### Searching crystals of three elements for a given band gap

Problem: which of the 13 crystals of three elements has a band gap of 4.210 eV, to within 0.100 eV? The band gap is calculated with mBJ in VASP 6.6.1, one candidate at a time. The crystal structures had previously been relaxed with PBE.

For every candidate the mean atomic mass is known in advance:

```
candidate         mean atomic mass (u)
MgZnSe2 (R3m)                       62
NaYSe2 (R-3m)                       67
MgZnSe2 (Cmmm)                      62
CdTiO3 (R-3)                        42
In3AsP2 (I-4m2)                     80
ZnGa2O4 (spinel)                    38
TlBiF4 (P-42_1m)                    82
NaYbSe2 (R-3m)                      88
AlCoO3 (R-3)                        27
HfTiO4 (Pc)                         48
AlAsO4 (P3_121)                     28
ZnCd3Se4 (P-43m)                    90
Si3Ge3N8 (P-6)                      30
```

Among crystals of three elements, a higher mean atomic mass has mostly gone with a smaller band gap in earlier results, and we use this to choose.

First, HfTiO4: 3.762 eV. The value is too low. Moving to a lower mean atomic mass, CdTiO3 (42 u) gives 4.168 eV. This is the crystal we were looking for, so the search ends here.